Locating a crystal with a given volume per atom among crystals that contain sulfur

Using VASP with PBEsol, we calculate the volume per atom of 11 crystals that contain sulfur, one at a time, looking for a value of 20.86 Å³ within 0.40 Å³.

For every candidate, the mean atomic mass is already known and is given in the following table.

\begin{tabular}{lrr}
\hline
candidate & structure & mean atomic mass (u) \\
\hline
ScFeS3 & cubic perovskite & 39.40 \\
Ge3Se2S & Immm & 67.98 \\
Li2ZrNiS4 & P2/m & 36.50 \\
Pb4SeS3 & Cmmm & 125.49 \\
Pb6Te3SeS2 & Cm & 147.42 \\
HfSeSN2 & I-4m2 & 63.51 \\
VSnS4 & Cmmm & 49.65 \\
Zr2Sn2Te3SeS4 & Pm & 84.16 \\
LiAlS2 & R3m & 24.51 \\
Re3Bi2S3 & P-62m & 134.10 \\
Ga2S3 & Imm2 & 47.13 \\
\hline
\end{tabular}

For crystals that contain sulfur, previous calculations suggest that the mean atomic mass and the volume per atom tend to rise together. We choose the next candidate on that basis. The search begins with Pb4SeS3, for which the result is 26.36 Å³. Since the value is too high, we try Ge3Se2S, whose mean atomic mass is lower at 67.98 u. The result is 20.69 Å³. That matches the target of 20.86 Å³ within the tolerance, and the search is complete after two runs.